The target was a mean nearest-neighbour distance of 2.147 Å for La3Ti2N3O4 (I-4m2), within 0.001 Å, reached by varying the biaxial strain in the (001) plane. The calculations used CHGNet 0.3.0 in the chgnet package. Runs were possible only at -4.5, -3, -1.5 and 0 %.

At 0 %, the first run gave 2.153 Å. It is known that stretching a crystal usually moves its atoms apart. Because the current value was too high, −3 % was chosen next. It gave 2.147 Å. The tolerance was met at this point, and the search for 2.147 Å was complete.